We want the biaxial strain in its plane that brings the mean nearest-neighbour distance of MoSeS (single layer) to 2.446 Å, give or take 0.002 Å. Calculations with PBEsol, run in GPAW, are used to find it. For reference, the available settings are 0, +1.2, +2.4 and +4.8 %, and no others.

A first calculation at 0 % comes out at 2.430 Å. Because stretching a crystal usually moves its atoms apart, and the current value is too low, +1.2 % is the setting to try next. It gives 2.438 Å. By a linear estimate the target sits at about +2.4 %, so the next run is at the nearest available setting, +2.4 %. Result: 2.447 Å. That is within the tolerance of the target, so the search stops here after three runs.